Runs with PBEsol in Quantum ESPRESSO are used to locate the pressure at which the lattice parameter b of K5AuI2O2 (Pbam) equals 13.620 Å, within 0.020 Å. Settings that can be run are limited to 0, 1, 2 and 4 GPa.

First run at 0 GPa: 13.892 Å. So far the value is too high. The next run uses 1 GPa, chosen because pressure usually shortens the lattice parameters. It gives 13.746 Å. Straight-line estimate: 1.9 GPa. Next run at the nearest available setting, 2 GPa. Result 13.624 Å. That meets the target: at 2 GPa, 13.624 Å, after three runs.